Let's find which of 10 crystals of three elements reaches a bulk modulus of 82.4 GPa, within 3.0 GPa. The bulk modulus of each candidate comes from LDA in CP2K 2026.2, one at a time. From earlier calculations, we already know the mean nearest-neighbour distance of each candidate:

| candidate | mean nearest-neighbour distance (Å) |
|---|---|
| SiGe4Sn3 (P-43m) | 2.4860 |
| Zn4SeS3 (P-43m) | 2.3193 |
| ScBSe3 (I-4m2) | 2.2825 |
| In4Sb3P (P-4m2) | 2.7112 |
| TiSnSe4 (P2/m) | 2.5667 |
| GaBP2 (R3m) | 2.0553 |
| Sc3SnB (Pm-3m) | 2.4637 |
| GaAlN2 (P-4m2) | 1.8932 |
| SiGe2Pb (Pmm2) | 2.4762 |
| GeSnTe4 (P-3m1) | 2.9533 |

Among crystals of three elements, a larger mean nearest-neighbour distance has mostly gone with a lower bulk modulus in earlier results, so we can use the mean nearest-neighbour distance as a guide. Let's begin with TiSnSe4. Its bulk modulus is 41.4 GPa. Too low. We go to a smaller mean nearest-neighbour distance and take Zn4SeS3, whose mean nearest-neighbour distance is 2.3193 Å. That gives 82.6 GPa. So this crystal is the match, and the search ends after two runs.